# What strain along [11-20] under uniaxial stress gives Mo2TeS3 (P3m1) the wanted minimum direct gap

For Mo2TeS3 (P3m1) I look for the strain along [11-20] under uniaxial stress that brings the minimum direct gap to 0.711 eV, give or take 0.007 eV, using GLLB-SC in GPAW. The structures were relaxed beforehand with rVV10, not with the method used here. Runs are possible at -1, -0.5, 0, +0.5 and +1 % only, so I have to work with those points.

First run at 0 %: 0.775 eV. Too high. With a single run I cannot tell the direction, so I make a second run at -1 %, which gives 0.847 eV. Taking the last two points as a straight line puts the target at roughly +0.89 %, so I go to +1 %, the nearest setting. It gives 0.708 eV. The result matches the target of 0.711 eV closely enough, so I end the search.